A crystal of specified maximum zone-centre phonon frequency without LO shift from crystals of three elements

PET-OMAD-S calculations in UPET, one candidate at a time, seek a maximum zone-centre phonon frequency without LO shift of 205 cm⁻¹ (within 20 cm⁻¹) among 10 crystals of three elements.

Earlier calculations provide the volume per atom of every candidate, listed below.

| candidate | structure | volume per atom (Å³) |
|---|---|---|
| WMoS6 | Cmmm | 26.97 |
| MgZn5As4 | P-42m | 20.46 |
| WMo2N3 | Cmc2_1 | 9.84 |
| WSnO5 | Pm | 13.64 |
| ZnCdO2 | R3m | 13.81 |
| InB3P4 | I-42m | 14.30 |
| TaCuTe3 | Amm2 | 24.01 |
| TiVGa5 | Pmc2_1 | 15.43 |
| AlGa3P4 | P-43m | 20.20 |
| CaTl2Sn | P4/mmm | 26.53 |

Among crystals of three elements, those with a larger volume per atom have mostly had a lower maximum zone-centre phonon frequency without LO shift in earlier results, and the choice of candidates follows this.

1. The search starts with MgZn5As4, whose maximum zone-centre phonon frequency without LO shift comes out as 285 cm⁻¹.
2. The result is too high, so TaCuTe3 follows, with a larger volume per atom of 24.01 Å³. It yields 192 cm⁻¹.

TaCuTe3 meets the target of 205 cm⁻¹ with 192 cm⁻¹, after two runs.